# Selecting from films with (110) faces by ionisation energy

We have 11 films with (110) faces and want one with an ionisation energy of 5.90 eV, within 0.10 eV. The ionisation energy is calculated for one candidate at a time, with LAK using VASP 6.6.1. The crystal structures were relaxed beforehand with r2SCAN, a different method from the one used for these values. The following table shows the band gap of the candidates, as found in earlier calculations.

```
candidate	crystal structure	film	band gap (eV)
TaAlO4(110)	I4_1md	6.9 Å	4.06
InAs(110)	zinc blende	6.4 Å	0.84
SnSeS(110)	Imma	8.0 Å	1.20
BSi2As(110)	I-42d	3.6 Å	0.45
LiCl(110)	rock salt	8.9 Å	5.69
BeSiAs2(110)	I-42d	3.8 Å	1.63
ScNiSb(110)	half-Heusler	12.8 Å	0.21
BAs(110)	zinc blende	15.2 Å	0.73
Ga2SeS(110)	Pmn2_1	10.4 Å	1.91
TiO2(110)	I4_1/amd	5.3 Å	3.36
GaAs(110)	zinc blende	10.1 Å	1.28
```

The choice is guided by earlier results for films with (110) faces. In these, a larger band gap mostly comes with a higher ionisation energy.

First we calculate TaAlO4(110) and obtain 8.36 eV. This is above the target. A smaller band gap should help. BAs(110) has a band gap of 0.73 eV, and its result is 5.37 eV. A straight line through the last two results puts the target at a band gap of about 1.32 eV. Of the remaining candidates, GaAs(110) comes nearest, with 1.28 eV, and gives 5.23 eV. Here the result for GaAs(110) went the wrong way, against what the rule of thumb suggests. The band gap is therefore not all that counts. We continue with the search. As the value falls short of the target, a crystal with a larger band gap is chosen next. This is BeSiAs2(110), at 1.63 eV, and the result is 5.88 eV. Since the result lies within the tolerance of the target, this is the crystal we were searching for.